Calculations with SevenNet 0.13.0 at the SevenNet-l3i5 level were carried out candidate by candidate to find which of 11 crystals with the Heusler structure has a density of 11.967 g/cm³ within 0.200 g/cm³. The previously known mean atomic masses of the candidates are collected in the following table.

| candidate | mean atomic mass (u) |
|---|---|
| ScTaFe2 | 84.4 |
| InNi2Re | 104.6 |
| NiCu2Pb | 98.2 |
| Ni2AuSn | 108.3 |
| Cu2AuSn | 110.7 |
| Zn2FeSi | 53.7 |
| Ni2CuSn | 74.9 |
| LiIn2Ru | 84.4 |
| YInCu2 | 82.7 |
| LiRh2Sn | 82.9 |
| Co2ReGe | 94.2 |

Among crystals with the Heusler structure, a higher mean atomic mass has mostly gone with a higher density in earlier results, and the choice of candidates is guided by this.

1. For the first candidate, Zn2FeSi, the calculation gives 6.293 g/cm³.
2. The value lies below the target, and the next candidate, NiCu2Pb, has a higher mean atomic mass of 98.2 u. It yields 10.901 g/cm³.
3. A linear estimate from the last two results places the target near a mean atomic mass of 108.5 u. The closest remaining candidate is Ni2AuSn, with 108.3 u. It gives 12.097 g/cm³.

As this value agrees with 11.967 g/cm³ within the tolerance, this is the crystal sought, and the search ends here.